The task is to find which of 11 crystals that contain boron has a minimum direct gap of 4.6 eV, within 0.3 eV. The minimum direct gap is calculated one candidate at a time with HSE06 in PySCF 2.15.1. For the crystal structures, a relaxation with another method, PBEsol, was done first. For each candidate, the mean atomic mass is already known, as listed below.

| candidate | mean atomic mass (u) |
|---|---|
| InBN2 (P3m1) | 38 |
| B2PN (P-4m2) | 17 |
| GaBAs2 (P-4m2) | 58 |
| BPO4 (I-4) | 18 |
| BNO4 (I-4) | 15 |
| BSbO4 (I-4) | 33 |
| BAs (wurtzite) | 43 |
| BAsO4 (I-4) | 25 |
| B4Sb2AsP (P3m1) | 49 |
| Al2GaBP4 (Pmm2) | 32 |
| GaBN2 (P3m1) | 27 |

For crystals that contain boron, earlier results suggest a trend: the mean atomic mass and the minimum direct gap tend to move in opposite directions, so those with a higher mean atomic mass mostly have a smaller minimum direct gap. This guides which one to pick.

1. I started with B4Sb2AsP, which gives 1.4 eV.
2. The value is too low. Going to a lower mean atomic mass leads to BSbO4 at 33 u, which gives 4.8 eV.

That is close enough to 4.6 eV, so the search stops with this crystal.